### Finding the biaxial strain in the (001) plane that gives AgAu2N (P4/mmm) a chosen volume per atom

Our target is a volume per atom of 18.981 Å³ for AgAu2N (P4/mmm), within 0.030 Å³. We vary the biaxial strain in the (001) plane and calculate each setting with PBEsol in VASP 6.6.1. We treat the settings as a discrete list: -1, -0.5, 0, +0.5 and +1 %. A run at any value outside this list is not possible.

We start with −1 % and obtain 18.717 Å³. The last value is too low, and stretching a crystal usually gives it more volume. So we step to 0 %, where the calculation returns 18.975 Å³. That value lies close enough to the target, 18.981 Å³, and we stop after two runs.